**Target effective hole mass in crystals that contain oxygen**

Among 13 crystals that contain oxygen, one with an effective hole mass of 1.11 mₑ, within 0.05 mₑ, is sought. The effective hole mass is obtained with TASK in GPAW, one candidate per run. Geometries come from a prior relaxation with HSE06.

For each candidate, the minimum direct gap from earlier calculations is given below.

```
candidate  structure  minimum direct gap (eV)
BaO2          I4/mmm                      3.7
BaSr3O4        Pm-3m                      4.0
SrCaO2          R-3m                      5.3
Sr3PbO4        Pm-3m                      2.5
ZnO         wurtzite                      2.0
NbBiO4          P2/c                      2.9
Ca2SnO4       I4/mmm                      5.3
SnO2          rutile                      2.8
Sr3CaO4        Pm-3m                      5.0
Ca2HfO4       I4/mmm                      5.2
BaO        NiAs type                      3.9
Ba2TaAsO6      Fm-3m                      2.9
ZrSnPb2O6       Pmm2                      4.2
```

For crystals that contain oxygen, earlier results link a larger minimum direct gap with a larger effective hole mass in most cases. Candidates are picked on that basis. The first candidate is BaO, with an effective hole mass of 0.93 mₑ. Below target. Next is ZrSnPb2O6, chosen for its larger minimum direct gap (4.2 eV), with the result 1.09 mₑ. This crystal is the one that was looked for, and the search ends here.